Using PBEsol in VASP 6.6.1, I looked for the share of Al replaced by In at which the volume per atom of Al3GaO6 (R3) equals 8.7 Å³ to within 0.2 Å³. The settings available to me were limited to 0, 33.3, 66.7 and 100 %.

I started at 66.7 % and got 10.6 Å³. The result is too high, and I do not yet know which way to turn. At 0 %, I get 8.8 Å³. This is within the tolerance, so the search is over.